Finding the biaxial strain in the (001) plane that gives La2Ti3ZnO10 (I-4m2) a chosen minimum direct gap

The question is which biaxial strain in the (001) plane brings the minimum direct gap of La2Ti3ZnO10 (I-4m2) to 2.246 eV, within 0.004 eV. Calculations with WC in SIESTA answer it. These calculations start from structures relaxed with PBE. Runs are possible only at -0.5, 0, +0.5 and +1 %.

Run one is at +1 %. It gives 2.220 eV. The first setting lay at the edge of the range. The resulting value was too low. The search could only continue in one direction. It continued with +0.5 %. The value there is 2.244 eV. This matches the target within the tolerance. The search ends here.